### Mean nearest-neighbour distance of MoN (NiAs type) as a function of biaxial strain in the (0001) plane

The aim is to find the biaxial strain in the (0001) plane for which MoN (NiAs type) has a mean nearest-neighbour distance of 2.190 Å, with a tolerance of 0.001 Å. Each run is a calculation with SevenNet-l3i5 in SevenNet. Results can be looked up for the settings -0.5, 0, +0.5 and +1 %, but not for any intermediate setting.

Starting at 0 %, we obtain 2.187 Å. Given that the value is too low and that stretching a crystal usually moves its atoms apart, the appropriate next setting is +1 %. It yields 2.193 Å. A straight line through the last two runs reaches the target at about +0.50 %. The nearest setting available is +0.5 %, which gives 2.190 Å. This is within the tolerance, so the search stops here.